Calculations with PET-OMat-S+D3(BJ) in UPET show at which biaxial strain in the (0001) plane the volume per atom of Li8GeO6 (R-3) comes to 7.77 Å³, within 0.01 Å³. Only the settings -0.8, 0, +0.8 and +1.6 % are available for runs.

The search begins at 0 %, with a result of 7.86 Å³. The value so far is too high. It is known that stretching a crystal usually gives it more volume. The next run therefore used -0.8 % and gave 7.77 Å³. The value falls within the tolerance. The search took two runs in all.